### Adjusting the ionisation energy of MgO (rock salt) by thickness of a film with (110) faces

Using PBE+D3(BJ) in CP2K 2026.2, we look for the thickness of a film with (110) faces at which MgO (rock salt) reaches an ionisation energy of 4.767 eV, allowing a deviation of 0.001 eV. The crystal structures used here had been relaxed beforehand with PBEsol. We cannot choose the setting freely, because runs are possible only at 4.5, 10.4, 16.4 and 22.3 Å.

We start at 4.5 Å and obtain 4.515 eV.

Since the first run, made at the end of the range, gave a value that was too low, every setting that could raise it lies on the same side. We take 16.4 Å next and find 4.765 eV.

The last step went the right way but not far enough, so the next run is at 22.3 Å, further on. It gives 4.767 eV.

This agrees with the target within the tolerance, which concludes the search.